Using HSE06@PBE in GPAW 26.7.0, we calculate the ionisation energy of 10 films with (010) faces one by one until a value of 5.227 eV, within 0.100 eV, is found. The crystal structures had been relaxed with r2SCAN before these calculations.

As a starting point, the table below gives the band gap of each candidate, taken from earlier calculations.

```json
[
  {"candidate": "SiGeO4(010)", "crystal structure": "Cmmm", "film": "9.2 Å", "band gap (eV)": 4.05},
  {"candidate": "Si2SnN4(010)", "crystal structure": "P2_1/m", "film": "7.6 Å", "band gap (eV)": 1.13},
  {"candidate": "CdP2(010)", "crystal structure": "Pna2_1", "film": "11.0 Å", "band gap (eV)": 1.51},
  {"candidate": "Ta2O5(010)", "crystal structure": "Cmmm", "film": "19.5 Å", "band gap (eV)": 2.83},
  {"candidate": "ZnBeHgTe3(010)", "crystal structure": "Cm", "film": "4.3 Å", "band gap (eV)": 2.70},
  {"candidate": "AlBN2(010)", "crystal structure": "Cm", "film": "4.0 Å", "band gap (eV)": 2.53},
  {"candidate": "Ba3P4(010)", "crystal structure": "Fdd2", "film": "9.2 Å", "band gap (eV)": 1.22},
  {"candidate": "RbO(010)", "crystal structure": "Immm", "film": "11.9 Å", "band gap (eV)": 2.68},
  {"candidate": "K4HfCS6(010)", "crystal structure": "Imm2", "film": "17.0 Å", "band gap (eV)": 2.72},
  {"candidate": "GaAlSb2(010)", "crystal structure": "Pmc2_1", "film": "15.0 Å", "band gap (eV)": 1.16}
]
```

For films with (010) faces, earlier results indicate that the ionisation energy is mostly higher when the band gap is larger. The search makes use of this.

1. We start with AlBN2(010), which gives 5.683 eV.
2. With the result above the target, we continue with CdP2(010), whose band gap is smaller at 1.51 eV. It gives 5.195 eV.

This value agrees with the target of 5.227 eV within the tolerance, so this crystal is the one looked for.